We look for the pressure that brings the volume per atom of ZnPbTe2 (R-3m) to 28.231 Å³ within 0.040 Å³, using r2SCAN in VASP 6.6.1. Runs are possible at 0, 0.5, 1 and 1.5 GPa, and at no other setting.

A first run at 0 GPa returns 28.782 Å³.

We know that pressure lowers the volume per atom. With the current value too high, this points to 1 GPa, which yields 28.242 Å³.

With this run the target 28.231 Å³ is met within the tolerance. The search is complete after two runs.